## Finding a crystal with a given mean nearest-neighbour distance among crystals of four elements

This search goes through 8 crystals of four elements to find one with a mean nearest-neighbour distance of 2.6081 Å, within 0.0200 Å. Candidates are calculated one by one with SevenNet-l3i5, using SevenNet. For every candidate, the mean atomic mass is already known. It is listed in the table below.

```
candidate   structure  mean atomic mass (u)
SrCaFe2O6      P4/mmm                    34
ScGa2BN4           Pm                    31
Sr2TiMnO6      P4/mmm                    37
Cd3HgTeS3          Cm                    95
TiNbPb2O6         R3m                    65
BaSrPb2S6       I-42m                    83
Al4CoNiPd2       I4mm                    55
Cd6TeSe2S3         Cm                    88
```

For crystals of four elements, earlier results give a useful rule: when the mean atomic mass is higher, the mean nearest-neighbour distance is mostly larger too. The choice below follows this rule.

Starting with ScGa2BN4, we obtain 1.7828 Å.

To raise the result, we choose a higher mean atomic mass. The candidate Cd3HgTeS3 (95 u) gives 2.6107 Å.

This matches the target of 2.6081 Å within the tolerance, so this crystal is the one we are looking for.